This brief looks for the biaxial strain in the (001) plane at which CrN (I4/mmm) has a maximum atomic spin moment of 2.269 μB, to within 0.010 μB. The calculations use LDA and are run with CP2K 2026.2. The structures used here come from an earlier relaxation with PBEsol. For reference, the available settings are -4.5, -3, -1.5 and 0 %, and no others.

Starting at -1.5 %, the calculation gives 2.195 μB. With the value too low and only one point so far, we add a run at -4.5 %, which gives 2.011 μB. From the last two runs, a linear estimate gives roughly -0.3 %. The next run is at 0 %, the nearest available setting, with a result of 2.269 μB. The value is now close enough to 2.269 μB, and the search ends after three runs.